I looked among 12 crystals of space group P422 for a mean nearest-neighbour distance of 2.37 Å, within 0.03 Å. The mean nearest-neighbour distance was calculated for one candidate after another, with SevenNet-l3i5 in SevenNet. For all candidates, the mean atomic mass was known beforehand. It is listed here.

```
candidate   mean atomic mass (u)
ZrMoTe8                    120.8
Cr8BC3                      38.6
Hf8AlGa3                   138.7
CsK3Ag4F12                  45.5
TiAl8NiCu2                  37.5
In8NiCuAg2                 104.7
ZrMoS8                      44.4
TaNbS8                      53.0
TaVTe8                     125.3
Cr8B3C                      38.4
BaAl4PbTe8                 105.2
ZrMoSe8                     81.9
```

Among crystals of space group P422, earlier results show that those with a higher mean atomic mass mostly have a larger mean nearest-neighbour distance. I used this to guide the choice.

A first run for ZrMoTe8 gives 2.91 Å.

The result lies above the target, so the next candidate was CsK3Ag4F12, with a lower mean atomic mass of 45.5 u. Its result is 2.38 Å.

So this is the crystal that the search was meant to find, reached after two runs.